**Searching films with (110) faces for a crystal with a given electron affinity**

This report follows a search among 10 films with (110) faces. The target is an electron affinity of 2.6 eV within 0.1 eV, and we calculate each candidate with r2SCAN in GPAW. These calculations start from structures that we relax beforehand with PBEsol.

For each candidate, the band gap is already known from earlier calculations:

| candidate | crystal structure | film | band gap (eV) |
|---|---|---|---|
| CdGeAs2(110) | I-42d | 12.6 Å | 0.80 |
| CsI(110) | CsCl type | 15.9 Å | 4.21 |
| YScN2(110) | P4/mmm | 11.7 Å | 0.39 |
| TlCuSe2(110) | I-42d | 6.2 Å | 0.36 |
| TiSnSe4(110) | Imma | 7.8 Å | 0.45 |
| SrCaPBr(110) | P4/mmm | 9.2 Å | 0.89 |
| Sn2IF3(110) | Cmcm | 8.1 Å | 3.14 |
| ZnTe(110) | zinc blende | 17.2 Å | 2.19 |
| GaCuSe2(110) | I-42d | 5.9 Å | 0.78 |
| RbBr(110) | rock salt | 9.7 Å | 4.56 |

The choice follows a trend from earlier results for films with (110) faces: where the band gap is larger, the electron affinity is mostly smaller.

For YScN2(110), the first candidate, we get 2.9 eV.

The last value lies above the target, so the next candidate needs a larger band gap. We choose GaCuSe2(110) (0.78 eV), which gives 4.7 eV.

Against the rule of thumb, GaCuSe2(110) takes us further from the target. The band gap is clearly not all that counts, and we go on. We are above the target and move to a larger band gap: Sn2IF3(110), at 3.14 eV, yields 2.6 eV.

The result identifies this crystal as the one sought, which completes the search.